We seek the biaxial strain in the (100) plane at which MgZnO2 (P-4m2) has a Poisson's ratio of 0.3503, to within 0.0010. The answer comes from PBEsol calculations run in Quantum ESPRESSO. No settings other than -1.6, -0.8, 0, +0.8 and +1.6 % can be run.

The first setting tried is 0 %. It gives 0.3567. The result lies above the target. A single run gives no direction, so the next run is at −0.8 %. This yields 0.3642. A straight line through the last two runs reaches the target at about +0.68 %. The nearest available setting is +0.8 %, which gives 0.3500. This lies within the tolerance of the target, and the search ends.

For reference, the runs are listed below. The order follows the sequence of the calculations.

| strain (%) | Poisson's ratio |
|---|---|
| 0 | 0.3567 |
| −0.8 | 0.3642 |
| 0.8 | 0.3500 |